Among 12 films that contain aluminium, the workflow searches for one with an electron affinity of 1.8 eV within 0.1 eV. The electron affinity is obtained from HSE06 calculations in VASP, one candidate at a time. The calculations start from structures that were relaxed earlier with PBEsol.

For each candidate, the band gap is already known from previous calculations and is listed below.

```
candidate         crystal structure                     film  band gap (eV)
Al3Sb2As(11-20)                P3m1                    6.4 Å            0.6
Al5SbAs4(100)                 I-4m2                    8.2 Å            1.4
Al2Si2O7(001)                     –   9 Å, Al at the surface            6.5
AlSb(11-20)                       –  11 Å, Sb at the surface            1.7
LiAlO2(001)                P4_12_12                    4.7 Å            5.0
ScAlN2(010)                    Pmmn                    8.7 Å            2.3
YAl2InN4(11-20)                 R3m                    7.8 Å            1.7
AlGaInSb3(11-20)               P3m1                    4.4 Å            1.8
AlAgS2(110)                   I-42d                    6.0 Å            2.8
Al4SbAs2P(010)                   Cm                    4.1 Å            2.5
AlAs(10-10)                       –  14 Å, As at the surface            2.1
AlGaInP3(11-20)                P3m1                    9.9 Å            1.7
```

Earlier results for films that contain aluminium show that those with a larger band gap mostly have a smaller electron affinity. The next candidate is chosen with this in mind.

Starting with AlGaInSb3(11-20), the calculated electron affinity is 3.5 eV. The last result exceeds the target, so LiAlO2(001) is calculated next, with a larger band gap of 5.0 eV. It gives 2.2 eV. The last two results, joined by a straight line, meet the target at a band gap of about 6.0 eV. Of the remaining crystals, Al2Si2O7(001) (6.5 eV) is closest. It gives 1.7 eV. That meets the target of 1.8 eV within the tolerance, and the search stops after three runs.